The question was which of 10 crystals of space group R3m had a mean nearest-neighbour distance of 2.095 Å, within 0.030 Å. I calculated the mean nearest-neighbour distance for one candidate at a time with LAK in VASP. Each candidate's mean atomic mass was known in advance and is given here.

| candidate | mean atomic mass (u) |
|---|---|
| SnPbSbP | 120 |
| InBP2 | 47 |
| ZrMoCN | 53 |
| MgHgTe2 | 120 |
| VWCN | 65 |
| BaTiO3 | 47 |
| ZnHgSeS | 94 |
| NaCNO | 16 |
| In2AsP | 84 |
| HgRuP2 | 91 |

I relied on a trend seen in earlier results for crystals of space group R3m: a higher mean atomic mass mostly came with a larger mean nearest-neighbour distance.

1. The first candidate was SnPbSbP, and its mean nearest-neighbour distance came out as 2.810 Å.
2. Since the value was too high, I went for VWCN, with a lower mean atomic mass of 65 u. It came out at 2.078 Å.

Since that was close enough to 2.095 Å, this crystal was the one sought.